## Matching a chosen density within a set of crystals that contain tellurium

Goal of this workflow: among 11 crystals that contain tellurium, find one whose density is within 0.080 g/cm³ of 5.899 g/cm³. The candidates are calculated one at a time in SIESTA at the PBEsol+D3 level.

To guide the choice, here is the known mean atomic mass of each candidate.

```
candidate    structure  mean atomic mass (u)
AlIn3Hg2Te8         C2                   128
Ga4TeSe2S         P3m1                    75
InSbTeSe2          R3m                   104
In2TeSe         P6_3mc                   109
HgTe          wurtzite                   164
LiGaTe2          I-42d                    83
In2HgTe4           I-4                   134
ZnCd4HgTe6          Pm                   123
Cd2TeS           P-4m2                    96
Mg2HgTe2Se       I-4m2                    97
Al4Te2SeS         P3m1                    59
```

Previous results for crystals that contain tellurium show density mostly increasing with mean atomic mass, so the candidates are chosen with that in mind.

For In2HgTe4, the first candidate, we get 6.697 g/cm³.

Too high, so we pick a candidate with a lower mean atomic mass. In2TeSe has 109 u and gives 5.708 g/cm³.

A linear estimate from the last two results points to a mean atomic mass of roughly 114 u. We take ZnCd4HgTe6, at 123 u the nearest one left, and obtain 6.301 g/cm³.

The search ends here without a match. Based on the results so far and the rule that guided the search, the wanted crystal should have a mean atomic mass between 109 u and 123 u, but none of the untried candidates falls in that range. The closest result came from In2TeSe, at 5.708 g/cm³.